# Crystals that contain copper: a search by density

Using r2SCAN in GPAW, I calculate the density of 14 crystals that contain copper one by one until one comes to 11.60 g/cm³, within 0.30 g/cm³.

Below is the mean atomic mass of all candidates, known before the search.

| candidate | structure | mean atomic mass (u) |
|---|---|---|
| TlCu2Se2 | I4/mmm | 97.9 |
| Na2CuF4 | P2_1/c | 26.5 |
| CsCu3S2 | P-3m1 | 64.6 |
| Cu2ZnSnS4 | I-42m | 54.9 |
| Cu2GeSnP4 | I-4 | 55.3 |
| NbCu | P4/mmm | 78.2 |
| CoCuAgIr | P3m1 | 105.6 |
| TiNbCu4 | Amm2 | 65.8 |
| Cu7AgO4 | P2/m | 51.4 |
| CuAgBr2 | P4/mmm | 82.8 |
| Cu3SbS4 | P-43m | 55.1 |
| Cu2H3BrO3 | R-3m | 28.7 |
| Al4NiCu | C2/m | 38.4 |
| Ni2CuSi | Heusler | 52.3 |

To pick candidates, I rely on what earlier results show for crystals that contain copper: those with a higher mean atomic mass mostly have a higher density.

I begin the search with Cu7AgO4 and obtain 6.33 g/cm³. Since the value is too low, I move to TlCu2Se2, whose mean atomic mass is higher at 97.9 u. The result is 7.64 g/cm³. The result is below the target. I therefore choose CoCuAgIr, with a higher mean atomic mass of 105.6 u, and get 12.76 g/cm³. At this point I have to report that the search found nothing. From the rule I followed and the results collected, the mean atomic mass of the wanted crystal should lie between 97.9 u and 105.6 u. No candidate still on my list has a mean atomic mass in that range. For comparison, the closest result was CoCuAgIr's, 12.76 g/cm³.